This entry searches 9 crystals that contain carbon for an elastic constant C13 of 148.85 GPa, allowing a deviation of 4.00 GPa. Each candidate is calculated separately with MACE-MPA-0 in MACE 0.3.16. The table below gives, for each candidate, the formation energy obtained in earlier calculations.

```
candidate	structure	formation energy (eV/atom)
HfTa2MoC4	R3m	-0.57
Zr3Hf3C2N2	R32	-1.14
Hf5CO4	R-3m	-2.18
NbVPC	R3m	-0.60
Al2CO	I-42d	-1.32
Ta3Nb3C2S4	P-3m1	-0.55
Ge7C	P3m1	0.31
HfTi2CN2	P3m1	-1.51
ZrSiC2	R3m	0.14
```

The selection is guided by a trend found earlier for crystals that contain carbon: those with a higher formation energy tend to have a lower elastic constant C13. HfTa2MoC4 is calculated first and gives 229.50 GPa. This is too high, so a crystal with a higher formation energy is taken next: Ge7C, whose formation energy is 0.31 eV/atom. It gives 34.67 GPa. This is too low, so a crystal with a lower formation energy is taken next: Ta3Nb3C2S4, whose formation energy is −0.55 eV/atom. It gives 130.01 GPa. The search ends without a match. From the results so far and the rule that guided the search, the wanted crystal should have a formation energy between −0.57 eV/atom and −0.55 eV/atom. None of the untried candidates falls in that range. The closest result was that of Ta3Nb3C2S4, at 130.01 GPa.